The formation energy of crystals that contain titanium: picking a crystal that meets a target

We are looking for a formation energy of -0.3038 eV/atom, within 0.0300 eV/atom, among 10 crystals that contain titanium. The formation energy is calculated for one crystal at a time, with PET-OMat-S in UPET.

From earlier calculations we already know the mean nearest-neighbour distance of every candidate:

<table>
<tr><th>candidate</th><th>mean nearest-neighbour distance (Å)</th></tr>
<tr><td>ZrTiNiSi3 (Amm2)</td><td>2.551</td></tr>
<tr><td>Ti4Si3Ge (R3)</td><td>2.600</td></tr>
<tr><td>Ti3P2S3 (P-62m)</td><td>2.443</td></tr>
<tr><td>ZrTiSi2 (Pmn2_1)</td><td>2.544</td></tr>
<tr><td>TiGa2 (P6/mmm)</td><td>2.648</td></tr>
<tr><td>ZrTi2WN4 (P2/m)</td><td>2.148</td></tr>
<tr><td>TiTaVC2 (R3m)</td><td>2.117</td></tr>
<tr><td>ZrTiS4 (P-4m2)</td><td>2.473</td></tr>
<tr><td>Ti2TaNbSi8 (Pmm2)</td><td>2.519</td></tr>
<tr><td>TiNb2N3 (P-3m1)</td><td>2.174</td></tr>
</table>

This trend holds for crystals that contain titanium in earlier results: a larger mean nearest-neighbour distance mostly comes with a higher formation energy. It helps us decide which candidate to try.

Starting with ZrTiSi2, we get -0.8390 eV/atom.

Being below the target, the result points to a larger mean nearest-neighbour distance. For TiGa2 (mean nearest-neighbour distance 2.648 Å), the calculation gave -0.2830 eV/atom.

This crystal fits the target, and the search is done.